Calculations at the PET-MAD-S 1.6 level with UPET were used to find the strain along [0001] under uniaxial stress for which the volume per atom of Si2Ge (P3m1) equals 20.842 Å³ to within 0.020 Å³. The search is limited to the values -1, 0, +1 and +2 %, at which calculations can be performed.

A value of 20.966 Å³ resulted from the initial run at 0 %. The value obtained so far was too high. Since stretching a crystal usually gives it more volume, the search moved to -1 %, which gave 20.851 Å³. This result agrees with the target within the tolerance, so that no further runs were required.